We want the share of V replaced by W at which V (bcc) has a density of 19.9 g/cm³. A deviation of up to 0.7 g/cm³ is acceptable. The calculations use PBEsol in Quantum ESPRESSO. Only the settings 0, 25, 50, 75 and 100 % are available for the calculations.

A first calculation at 50 % yields 13.8 g/cm³. We are below the target. To find the direction, we make a second run at 25 %. It yields 10.3 g/cm³. The linear estimate is 94 %. Of the available settings, 100 % is nearest. It yields 19.5 g/cm³. This is within the tolerance. The search ends here.